**Finding the biaxial strain in the (001) plane at which TiVO4 (Cmmm) reaches a target volume per atom**

Here is how I found the biaxial strain in the (001) plane at which TiVO4 (Cmmm) has a volume per atom of 10.841 Å³, to within 0.020 Å³. All runs were done with MACE-MPA-0 in MACE. Runs are possible only at 0, +1, +2 and +3 %, so that is the set of settings to choose from.

The first setting was +1 %, with a result of 10.707 Å³.

The value so far was too low, and since stretching a crystal usually gives it more volume, the next setting had to lie on the side that corrects this. I chose +3 %, which gave 10.981 Å³.

On a straight line through the previous two points the target falls at about +2.0 %. Taking the nearest setting, +2 %, gave 10.839 Å³.

Since this lies within the tolerance, the search was complete after three runs.